The task is to find, among 10 crystals of space group P-3m1, one with an effective hole mass within 0.100 mₑ of 1.222 mₑ. Each candidate requires a separate SCAN calculation in VASP. Structures: relaxed with PBEsol prior to these calculations.

The table lists the minimum direct gap of each candidate as obtained in earlier calculations.

| candidate | minimum direct gap (eV) |
|---|---|
| Mg2SiO4 | 5.47 |
| YGa2InO6 | 2.72 |
| LuGa2InO6 | 2.73 |
| Mg2GeO4 | 4.04 |
| Mg2TiO4 | 4.94 |
| AlGa2InO6 | 2.79 |
| Mg2ZnO3 | 3.88 |
| Y2Ge2Te5 | 0.93 |
| Hf2TiO6 | 2.36 |
| Mg2SnO4 | 2.55 |

The choice is guided by earlier results for crystals of space group P-3m1, in which a larger minimum direct gap was mostly accompanied by a larger effective hole mass.

Mg2GeO4 is calculated first. Its effective hole mass is 6.322 mₑ. The value is above the target, which calls for a smaller minimum direct gap. Y2Ge2Te5, at 0.93 eV, gives 0.449 mₑ. The result falls short of the target. The next candidate has a larger minimum direct gap: Hf2TiO6 (2.36 eV), giving 0.696 mₑ. The value is below the target, which calls for a larger minimum direct gap. LuGa2InO6, at 2.73 eV, gives 2.078 mₑ. A linear estimate gives about 2.50 eV for the minimum direct gap required. Among the candidates not yet calculated, Mg2SnO4 is closest at 2.55 eV. Its result is 1.188 mₑ. The tolerance is met, and this crystal is the one looked for. The search took five runs.